The question to be answered is which of 12 crystals of space group Pm has a Debye temperature of 360.0 K, within 10.0 K. The Debye temperature is calculated for one candidate at a time with SevenNet-0+D3(BJ) in SevenNet. The search is guided by the mean atomic mass, which is known for each candidate and given in the table below.

| candidate | mean atomic mass (u) |
|---|---|
| Na2AsPH8O10 | 14.54 |
| Ga2BP3 | 40.53 |
| Li8Ge2SO7 | 19.16 |
| MgHg3O4 | 86.26 |
| CaHfTiPbO6 | 56.96 |
| Mg2CdSnO4 | 42.97 |
| MgZnSn2O6 | 42.31 |
| Bi4S4I3Cl | 115.03 |
| AlGaBP3 | 33.41 |
| AlGa3B2P6 | 36.97 |
| MgCd2HgTe4 | 120.01 |
| Al4SnPbO8 | 40.13 |

Earlier results for crystals of space group Pm show that those with a higher mean atomic mass mostly have a lower Debye temperature. This is used to guide the choice of the next candidate.

A first calculation is made for MgHg3O4, giving 144.9 K.

As the result is too low, AlGaBP3 is taken next, its mean atomic mass of 33.41 u being lower. The calculation gives 426.1 K.

A straight-line estimate gives a mean atomic mass of approximately 45.83 u for the target. Of the candidates left, Mg2CdSnO4 lies nearest, at 42.97 u, and a value of 377.5 K is found.

As the result is too high, CaHfTiPbO6 is taken next, its mean atomic mass of 56.96 u being higher. The calculation gives 365.1 K.

The crystal sought has thus been found, after four runs.